Screening films with (010) faces by ionisation energy

The aim is to find, among 11 films with (010) faces, one with an ionisation energy of 7.774 eV to within 0.090 eV. Each candidate was calculated in turn with PBEsol in GPAW. From earlier calculations, the candidates have the following band gaps:

| candidate | crystal structure | film | band gap (eV) |
|---|---|---|---|
| ZnSb(010) | Pbca | 3.8 Å | 0.9 |
| InCdAgSe3(010) | Cm | 6.4 Å | 1.1 |
| KHS(010) | P2_1/m | 12.2 Å | 3.1 |
| Mg2SnS3(010) | Immm | 8.2 Å | 1.0 |
| TaNbO5(010) | P2_1/m | 3.8 Å | 2.7 |
| Ca2HF3(010) | – | 7 Å, H at the surface | 4.7 |
| Na2Ag3Cl5(010) | C2/m | 3.9 Å | 2.7 |
| SrCa3O4(010) | C2/m | 3.4 Å | 2.3 |
| BaCl2(010) | Pnma | 4.7 Å | 5.7 |
| YVPb2O6(010) | Amm2 | 6.2 Å | 2.3 |
| Ag2S(010) | Cmcm | 10.4 Å | 1.1 |

Earlier results for films with (010) faces suggest that the ionisation energy is mostly higher where the band gap is larger, and the search uses this as a guide.

The first candidate is YVPb2O6(010), with an ionisation energy of 5.115 eV.

The result is below the target, so we moved to BaCl2(010), whose band gap is larger at 5.7 eV. It gives 7.813 eV.

So this is the one, and the search is complete after two runs.